At which share of Al replaced by B does the lattice parameter b of Al5InN6 (Cm) reach 3.187 Å, within 0.030 Å? We answer this with PBEsol calculations in Quantum ESPRESSO. We pick the answer from 0, 20, 60, 80 and 100 %, because those are the only settings we can run.

We begin with 60 %, which gives 2.871 Å.

This is too low, and one run does not show which way to go, so we try 100 % next. It gives 2.610 Å.

A straight line through the last two runs reaches the target at about 12 %. The nearest available setting is 20 %, which gives 3.091 Å.

The linear estimate from the last two runs points to about 4 %, so we run the nearest setting, 0 %, and get 3.171 Å.

This lies within the tolerance, so the search stops here after four runs.